The task is to find, among 12 films that contain gold, one whose surface energy is 1.12 J/m², within 0.02 J/m². I calculate candidates one by one with EAM in LAMMPS.

Earlier calculations give the mean nearest-neighbour distance for each candidate, listed below.

| candidate | crystal structure | film | mean nearest-neighbour distance (Å) |
|---|---|---|---|
| CuAu3(111) | Cu3Au type | 4.6 Å | 2.6189 |
| CuAu(110) | P4/mmm | 6.0 Å | 2.6260 |
| Ag3Au(11-20) | R-3m | 4.3 Å | 2.7449 |
| Fe2CoAu(110) | Pmmm | 8.7 Å | 2.5178 |
| AuPt3(001) | C2/c | 9.1 Å | 2.7564 |
| AgAu2Pt3(100) | C2 | 4.6 Å | 2.6318 |
| AuPt(101) | P4/mmm | 3.7 Å | 2.7123 |
| Ag3Au2(10-11) | R-3m | 9.9 Å | 2.7750 |
| Au3Pd(100) | C2/m | 9.4 Å | 2.7737 |
| Au4Pd(001) | C2/m | 12.0 Å | 2.7606 |
| Ag2Au3(001) | Immm | 21.5 Å | 2.8169 |
| CuAu2(0001) | P-3m1 | 19.8 Å | 2.6942 |

I let earlier results for films that contain gold guide the choice. In those, the surface energy is mostly lower where the mean nearest-neighbour distance is larger.

For CuAu3(111), the first candidate, the surface energy comes out at 1.28 J/m².

The value is too high. Next is AuPt(101), with a larger mean nearest-neighbour distance of 2.7123 Å, and it gives 1.16 J/m².

The linear estimate from the last two results points to a mean nearest-neighbour distance of about 2.7434 Å. Ag3Au(11-20) is nearest among those left, with 2.7449 Å, and comes out at 1.12 J/m².

This lies within the tolerance, so the search ends with this crystal after three runs.